### Searching crystals of space group P-3m1 for a target band gap

Among 9 crystals of space group P-3m1, we look for one with a band gap of 3.86 eV within 0.10 eV, calculating the band gap with BEEF-vdW in VASP for one candidate at a time. The table below collects the formation energy of every candidate from earlier calculations.

```
candidate    formation energy (eV/atom)
ZnCdC2N4                         0.0350
HfV2C3                          −0.5743
Y2CuAgO4                        −2.4335
SrMg2As2                        −0.9646
HfMo2C3                         −0.2725
Ga2Fe2S5                        −0.4824
La2O3                           −3.5246
Mg2Al2Te2S3                     −1.0397
HfW2C3                          −0.2193
```

Among crystals of space group P-3m1, a higher formation energy mostly goes with a smaller band gap, according to earlier results. The search uses this to pick the next candidate.

1. The first candidate is HfV2C3, and its band gap comes out as 0.00 eV.
2. Since the result is too low, the next candidate has a lower formation energy. We choose La2O3 (−3.5246 eV/atom) and obtain 3.82 eV.

This crystal meets the target of 3.86 eV, and the search stops.